Which of these 9 crystals that contain bromine has a minimum direct gap of 1.15 eV, within 0.06 eV? We'll check them one by one, using PBEsol+D3 in GPAW. Structures first, then these numbers. The structures were relaxed with r2SCAN+D3(BJ).

What we know going in is the mean atomic mass of every candidate:

| candidate | mean atomic mass (u) |
|---|---|
| BiBrO (P4/nmm) | 101.6 |
| BiBrO (Pnma) | 101.6 |
| BrF3 (Cmc2_1) | 34.2 |
| ZnH10C10Br4N2 (P2_1/c) | 20.1 |
| Cd3Br4Cl2 (P-1) | 80.9 |
| BiSBr (Pnma) | 107.0 |
| K2CdBr2F2 (P4/mmm) | 55.5 |
| BiSeBr (Pnma) | 122.6 |
| BiTeBr (Pnma) | 138.8 |

Here is a useful trend. Among crystals that contain bromine, when the mean atomic mass is higher, the minimum direct gap is mostly smaller. Earlier results show this. We follow it.

First candidate: K2CdBr2F2. Result: 3.38 eV. Above target. Next is BiTeBr, whose mean atomic mass is higher, at 138.8 u. We get 1.13 eV. Good. This is the crystal we wanted.